**The maximum zone-centre phonon frequency without LO shift of crystals that contain aluminium: looking for a match**

One at a time, 15 crystals that contain aluminium are examined with PBEsol in VASP 6.6.1 to find a crystal whose maximum zone-centre phonon frequency without LO shift comes to 403.8 cm⁻¹, within 20.0 cm⁻¹.

Each candidate's mean nearest-neighbour distance is known from earlier work of this kind and is shown in the following table.

```json
[
  {"candidate": "LiAlS2", "structure": "P6_3/mmc", "mean nearest-neighbour distance (Å)": 2.291},
  {"candidate": "YAlN2", "structure": "P4/mmm", "mean nearest-neighbour distance (Å)": 2.276},
  {"candidate": "Al3Sb2P", "structure": "Cmc2_1", "mean nearest-neighbour distance (Å)": 2.472},
  {"candidate": "LaYScAlO6", "structure": "R3", "mean nearest-neighbour distance (Å)": 2.020},
  {"candidate": "YAl2N3", "structure": "P3m1", "mean nearest-neighbour distance (Å)": 1.948},
  {"candidate": "Al5Sb3P2", "structure": "R3m", "mean nearest-neighbour distance (Å)": 2.489},
  {"candidate": "YAlAs2", "structure": "P3m1", "mean nearest-neighbour distance (Å)": 2.536},
  {"candidate": "AlGaSbAs", "structure": "I2_12_12_1", "mean nearest-neighbour distance (Å)": 2.513},
  {"candidate": "YAlP2", "structure": "P3m1", "mean nearest-neighbour distance (Å)": 2.447},
  {"candidate": "AlCoNi", "structure": "half-Heusler", "mean nearest-neighbour distance (Å)": 2.349},
  {"candidate": "Al2Ga3InN6", "structure": "R3", "mean nearest-neighbour distance (Å)": 1.930},
  {"candidate": "AlGa3SbAs3", "structure": "P3m1", "mean nearest-neighbour distance (Å)": 2.483},
  {"candidate": "Al4PN3", "structure": "P3m1", "mean nearest-neighbour distance (Å)": 1.948},
  {"candidate": "Hf2AlN", "structure": "P6_3/mmc", "mean nearest-neighbour distance (Å)": 2.396},
  {"candidate": "Zr3Al3Cu2Pt", "structure": "P-62m", "mean nearest-neighbour distance (Å)": 2.600}
]
```

Among crystals that contain aluminium, previous calculations indicate that a larger mean nearest-neighbour distance usually goes with a lower maximum zone-centre phonon frequency without LO shift. This trend informs which candidate to examine next.

For YAlAs2, the first crystal examined, the result is 327.9 cm⁻¹. With the value below the target, YAlP2 is chosen for its smaller mean nearest-neighbour distance of 2.447 Å. Its result is 400.9 cm⁻¹. With this value close to 403.8 cm⁻¹, the search has found its crystal after two runs.